## Reaching a target volume per atom in Si2C (C2/m) by adjusting the biaxial strain in the (100) plane

This section asks what biaxial strain in the (100) plane brings the volume per atom of Si2C (C2/m) to 12.97 Å³. A tolerance of 0.02 Å³ applies, and the calculations use MEAM in LAMMPS. Calculations are available only at -2.4, -1.6, -0.8 and 0 %.

The first setting tried is 0 %. It gives 13.30 Å³. Because stretching a crystal usually gives it more volume, the search can respond to a value that is too high in a definite way. It continues with -0.8 %. That run gives 13.14 Å³.

A linear estimate based on the two most recent runs gives about -1.65 %. The nearest setting available is -1.6 %, and the result there is 12.97 Å³. This lies within the tolerance of the target, and the search ends.